## A search of crystals that contain magnesium for a given maximum zone-centre phonon frequency without LO shift

Among 10 crystals that contain magnesium, which has a maximum zone-centre phonon frequency without LO shift of 519 cm⁻¹, within 10 cm⁻¹? We calculate the maximum zone-centre phonon frequency without LO shift for one candidate after another with PBEsol in VASP.

The table lists the volume per atom of every candidate, taken from earlier calculations.

```
candidate,structure,volume per atom (Å³)
MgZnSe2,P6_3mc,24.264
MgPd,P4/mmm,15.486
Mg3BiAs2P,P-6m2,29.228
SrMg2CO,P3m1,15.484
Li2Mg2CS,P4mm,15.724
CsMgBi,P4/nmm,37.386
MgZn2CdO4,R3m,12.840
Mg2AsCl,R3m,25.945
Mg3HgSe4,P-43m,26.803
MgZn2CdTe4,Pm,30.799
```

For crystals that contain magnesium, earlier results indicate that the maximum zone-centre phonon frequency without LO shift is mostly lower where the volume per atom is larger. The choice of candidates follows this trend. For Mg3HgSe4, the first candidate, the calculation gives 294 cm⁻¹. This is too low, so a crystal with a smaller volume per atom is tried next: MgZn2CdO4, whose volume per atom is 12.840 Å³. It gives 596 cm⁻¹. From the last two results, a linear estimate gives a volume per atom of roughly 16.400 Å³. Among the candidates left, Li2Mg2CS is nearest with 15.724 Å³. The result is 516 cm⁻¹. The result meets the target of 519 cm⁻¹, so this is the crystal that was looked for.